At which shear strain between [001] and [100] does the mean nearest-neighbour distance of Al5Ni2Cu3 (P4/mmm) come to 2.5252 Å, to within 0.0020 Å? This is answered here by PBE calculations using GPAW. Calculations are available only at the settings 0, +1.5, +3 and +4.5 %.

Starting at 0 %, the calculation yields 2.5363 Å.

At the outermost setting used in the first run, the value came out too high, which leaves only the settings on one side. Of these, +1.5 % is taken next and gives 2.5243 Å. Agreement with the target within the tolerance is reached, and the search is closed, two runs having been made.